Using PBE in CP2K 2026.2, I searched for the strain along [001] under uniaxial stress at which Si3Ge3N8 (Pm) has a minimum direct gap of 3.553 eV, to within 0.004 eV. Before these calculations I relaxed the structures with PBEsol. The available runs cover -3, -2, -1 and 0 % and nothing in between.

At 0 % the result is 3.502 eV.
My first run used a setting at one end of the available range, and the value came out too low. That left only the settings on one side. I ran -1 % next, and it gave 3.554 eV.
That is close enough, so no further runs were needed.
Between the runs, the interpolated setting for exactly 3.553 eV is about -0.98 %.